Calculations with PBEsol in GPAW 26.7.0 determine the pressure at which the lattice parameter c of ZnSnB4 (Pmmm) comes to 5.332 Å, within 0.006 Å. The accessible settings are limited to 0, 4, 8 and 16 GPa.

The search begins at 0 GPa, giving 5.364 Å. With the value too high and given that pressure usually shortens the lattice parameters, the next run uses 8 GPa. It gives 5.305 Å. A linear estimate from the last two runs puts the target near 4.3 GPa. The closest setting available is 4 GPa, which gives 5.335 Å. The result is within the tolerance, so the search stops here, after three runs.